# MoC (P6_3/mmc) with the pressure varied to match a required density

We wanted to find the pressure at which the density of MoC (P6_3/mmc) came to 8.751 g/cm³, within 0.010 g/cm³, and answered this with SCAN+rVV10 calculations in VASP 6.6.1. The available settings were 0, 4, 8 and 12 GPa, and no calculations were made between or beyond them.

The search started with a run at 8 GPa, which gave 8.841 g/cm³. At this stage the value was too high. It is known that pressure raises the density. The search therefore continued with 4 GPa, and the result was 8.751 g/cm³. This was within the tolerance of the target, and the search ended after two runs.